## Thickness of a hydrogen-capped film with (111) faces needed for a given band gap in Si (diamond)

The question here is at which thickness of a hydrogen-capped film with (111) faces the band gap of Si (diamond) reaches 2.247 eV, within 0.030 eV. It is answered with PBE0@PBE calculations in GPAW 26.7.0. Structural relaxation was done separately, with PBEsol, prior to the calculations reported here. For this question the available runs cover 6.3, 9.4, 12.5 and 15.7 Å only.

A first calculation at 15.7 Å returns 2.146 eV. The opening run sat at the end of the available range and fell short of the target. Only one direction is left to try, so 12.5 Å follows, with a result of 2.240 eV. The result lies within the allowed deviation from the target, so the search ends after two runs.